To find a crystal with a Young's modulus of 83.3 GPa (tolerance 10.0 GPa) among 13 crystals that contain carbon, we calculated candidates individually with PET-OMat-S in UPET 0.3.1. As a starting point, the following table gives the formation energy of each candidate from earlier calculations.

\begin{tabular}{lrr}
\hline
candidate & structure & formation energy (eV/atom) \\
\hline
Si6SnC & Cm & 0.21 \\
TaVCN & Pmn2\_1 & -0.75 \\
Ti3V3Tl2C2 & P-4m2 & -0.25 \\
Si5Sn2C & P-42m & 0.35 \\
Ta2Nb4CN2 & C2 & -0.77 \\
Ta3VWC5 & R3m & -0.42 \\
HfTi4C2N3 & R3m & -1.43 \\
Ti2BC & P2\_1/m & -0.77 \\
ZrVWC2 & R3m & -0.41 \\
HfWMoC2 & R3m & -0.27 \\
Mn6AlAuC2 & P4/mmm & -0.16 \\
HfV3C4 & C2/m & -0.53 \\
V2CdC2 & P4mm & 0.12 \\
\hline
\end{tabular}

Earlier results for crystals that contain carbon show that those with a higher formation energy mostly have a lower Young's modulus, and this trend guided the choice of candidates.

1. The first candidate, ZrVWC2, gives a Young's modulus of 296.2 GPa.
2. Being too high, the value calls for a higher formation energy. For Si5Sn2C, with 0.35 eV/atom, the result is 84.3 GPa.

The search among crystals stopped here, with the sought crystal identified after two runs.